## Finding the right pressure for a chosen lattice parameter c in SiCO4 (C2)

The aim is to find the pressure that gives SiCO4 (C2) a lattice parameter c of 6.92 Å, within 0.02 Å. This is worked out with a series of calculations using SevenNet-l3i5 in SevenNet. Only 0, 2.5, 5 and 7.5 GPa are available as settings for the runs.

A first calculation at 0 GPa yields 7.07 Å. With the current value too high, we can use a simple physical fact. Pressure usually shortens the lattice parameters. Following this, the search moves to 5 GPa and obtains 6.81 Å.

A linear estimate from the last two runs points to about 2.9 GPa. The nearest setting we can use is 2.5 GPa, and it gives 6.92 Å. With this result inside the tolerance, the search is complete after three runs.

Here is the full list of runs, set out in the order in which they were made.

| pressure (GPa) | c (Å) |
|---|---|
| 0 | 7.07 |
| 5 | 6.81 |
| 2.5 | 6.92 |